Calculations with PBEsol in VASP 6.6.1 are used to find the pressure at which the lattice parameter c of NiPd3Ge4 (Pm) comes to 5.976 Å, within 0.006 Å. For this question, results can be obtained at 0, 2.5, 5, 7.5 and 10 GPa only.

A first run was made at 0 GPa, giving 6.097 Å. Because pressure usually shortens the lattice parameters, a value that is too high indicates on which side the next setting should lie. The run is therefore made with 2.5 GPa. It gives 6.062 Å. A linear estimate from the last two runs places the target near 8.6 GPa. The closest available setting is 7.5 GPa, where 6.001 Å was obtained. A straight line through the last two runs reaches the target at about 9.5 GPa. The nearest available setting, 10 GPa, was run next and gave 5.974 Å. The value is accepted, since it falls within the tolerance of the target. The search ends after four runs.